Finding the volume per atom that gives TaTc (CsCl type) a chosen pressure

We want to find the volume per atom at which the pressure of TaTc (CsCl type) comes to -8.7 GPa, to within 2.0 GPa, and use LDA calculations in the unnamed plane-wave code for this purpose. The calculations can only be run at the following settings: 14.681, 15.107, 15.532, 15.958 and 17.234 Å³.

At 15.532 Å³, the starting point, the result is -2.6 GPa.

As a smaller volume means a higher pressure, and the present value is too high, the search moves towards 17.234 Å³. With this setting we obtain -25.7 GPa.

A linear estimate based on the last two runs places the target at roughly 15.98 Å³. At 15.958 Å³, the closest setting we can use, the result is -9.5 GPa.

This agrees with the target within the tolerance, which concludes the search.